# Search over biaxial strain in the (001) plane for a set minimum direct gap in RbTl5BrCl5 (Pmmm)

The target is a minimum direct gap of 2.564 eV for RbTl5BrCl5 (Pmmm), with a tolerance of 0.005 eV. The setting varied is biaxial strain in the (001) plane. Each run is a PBE calculation in the unnamed code. Calculations can be run at -2.4, -1.6, -0.8 and 0 % and at no other settings.

The first calculation is done at 0 %. It gives 2.626 eV. The search began at the end of the range. That first value was too high. So the remaining settings all lie on one side. Next comes -0.8 %, which gives 2.604 eV. A linear estimate from the last two runs puts the target near -2.25 %. The run is made at -2.4 %, the closest available setting. The result is 2.526 eV. A straight line through the last two runs reaches the target at about -1.62 %. The nearest available setting is -1.6 %. It gives 2.567 eV. The search ends here, after four runs. The result is within the tolerance.